For Cd6TeSe3S2 (Pm) we set out to find the strain along [001] under uniaxial stress at which its mean nearest-neighbour distance reaches 2.592 Å, within 0.001 Å, by calculation with PBEsol in VASP 6.6.1. Our runs are restricted to -1.6, -0.8, 0, +0.8 and +1.6 %, which means any answer must come from among these points.

We began at 0 % and obtained 2.589 Å.

The value obtained so far was too low, and since stretching a crystal usually moves its atoms apart, the search moved to +0.8 %, which gave 2.592 Å. Since this is within the tolerance, the search was complete.